At which share of S replaced by Se does Sb4Te3S3 (Cm) have a formation energy of -0.0135 eV/atom? A deviation of up to 0.0030 eV/atom is accepted. The search uses PBEsol calculations run in GPAW. Only the settings 0, 33.3, 66.7 and 100 % are available for runs.

The first setting is 33.3 %. It yields 0.0358 eV/atom. This is above the target. A second point is needed to see the trend. It is taken at 0 % and gives 0.0428 eV/atom. The target lies the other way. The run at 100 % gives -0.0122 eV/atom. This lies within the tolerance. The search ends after three runs.